At which biaxial strain in the (0001) plane does Si2Ge3Sn (P3m1) have a volume per atom of 24.02 Å³, within 0.03 Å³? To be answered by PBEsol calculations in GPAW. Runs are available only at -0.5, 0, +0.5 and +1 %.

At 0 %: 23.66 Å³. The result is too low, and stretching a crystal usually gives it more volume. That points to +0.5 %, which was run next and gives 23.84 Å³. A line through the last two results gives about +1.00 %. Nearest setting is +1 %, result 24.03 Å³. This is within the tolerance around the target of 24.02 Å³, so the search ends here after three runs.